## Adjustment of the density of Fe2NiPt (Pmmm) by variation of the strain along [010] under uniaxial stress

It is to be determined at which strain along [010] under uniaxial stress a density of 12.397 g/cm³ ± 0.010 g/cm³ is obtained for Fe2NiPt (Pmmm). SevenNet-0 calculations are run in SevenNet for this. No settings other than -1.2, 0, +1.2 and +2.4 % are accessible for the runs.

A starting run at +2.4 % yields 12.201 g/cm³. Because stretching a crystal usually lowers its density, a value that is too low indicates on which side the next setting should lie. The setting +1.2 % was taken and yielded 12.282 g/cm³. About -0.5 % is obtained as a linear estimate from the last two runs. 0 % is the nearest setting available, and 12.358 g/cm³ is found there. Since the last step was in the right direction but too small, -1.2 % is calculated next, yielding 12.402 g/cm³. 12.402 g/cm³ at -1.2 % is within the tolerance, so the target is met.